We determine the biaxial strain in the (010) plane at which the mean nearest-neighbour distance of Co2NiCu2 (Imm2) reaches 2.418 Å to within 0.002 Å, using PBEsol calculations performed with VASP. Runs could be performed exclusively at -0.5, 0, +0.5 and +1 %, and no intermediate settings were considered.

We begin at 0 %, which gives 2.429 Å.

The value obtained so far is too high. Since stretching a crystal usually moves its atoms apart, the next run used -0.5 %, which gave 2.418 Å. The result agrees with the target of 2.418 Å within the tolerance, which concludes the search.